## Searching over the pressure for a wanted change in volume per atom of La2AlAs3 (P-6m2)

Here we search for the pressure that gives La2AlAs3 (P-6m2) a change in volume per atom of −0.72 %, to within 0.10 %. The calculations are done with PBEsol, using GPAW. We cannot choose any setting we like here. The only ones we can run are 0.5, 1, 1.5 and 2 GPa.

As a starting point we choose 1.5 GPa, and the calculation gives −2.14 %. The value is below the target. With only one result, we do not yet know which direction raises it, so we try 1 GPa next and get −1.45 %. If we draw a straight line through the last two results, it meets the target at roughly 0.47 GPa. We take the closest available setting, 0.5 GPa, and get −0.74 %. Because this is within the tolerance, the search is finished after three runs.